## Te (P3_221): volume per atom as a function of strain along [1-100] under uniaxial stress

The question is at which strain along [1-100] under uniaxial stress the volume per atom of Te (P3_221) reaches 33.42 Å³, within 0.02 Å³. Calculations with optB86b-vdW in VASP answer it. Each run must use one of the settings -1, -0.5, 0, +0.5 and +1 %.

Starting at 0 % gives a value of 33.33 Å³.

It is known that stretching a crystal usually gives it more volume. The value reached so far is too low. The next run therefore uses +0.5 %. Its result is 33.42 Å³. This is close enough to the target. No further runs are needed.